## Which of the crystals that contain antimony has the wanted maximum zone-centre phonon frequency without LO shift

Which of 13 crystals that contain antimony has a maximum zone-centre phonon frequency without LO shift of 1177.1 cm⁻¹, within 10.0 cm⁻¹? We calculate the maximum zone-centre phonon frequency without LO shift for one candidate at a time with PET-OMAD-S in UPET.

The table below shows the mean nearest-neighbour distance of each candidate, as found in earlier calculations.

```
candidate              mean nearest-neighbour distance (Å)
SrHfSb2S2 (P4mm)                                      2.74
AlGa3SbAs3 (Pmm2)                                     2.49
LuPdSb (half-Heusler)                                 2.79
Al2Ga2Sb3As (R3m)                                     2.58
Al3B3Sb2N4 (Cm)                                       1.74
Ga6Sb3AsP2 (Pmm2)                                     2.49
Al4Sb3As (P-43m)                                      2.56
Al2InSb2As (Imm2)                                     2.61
AlB5Sb6 (P3m1)                                        2.29
CuSbS2 (Amm2)                                         2.45
AlIn6Sb7 (I-4m2)                                      2.79
AlSbP2 (P3m1)                                         2.43
Al3Ga3Sb5P (P3m1)                                     2.58
```

Earlier results on crystals that contain antimony show mean nearest-neighbour distance and maximum zone-centre phonon frequency without LO shift moving in opposite directions in most cases. So a larger mean nearest-neighbour distance points to a lower maximum zone-centre phonon frequency without LO shift.

1. We start with Al3Ga3Sb5P, which gives 409.8 cm⁻¹.
2. Since the value is too low, the next candidate has a smaller mean nearest-neighbour distance. That is Al3B3Sb2N4, with 1.74 Å. Its result is 1171.6 cm⁻¹.

This is the crystal we looked for.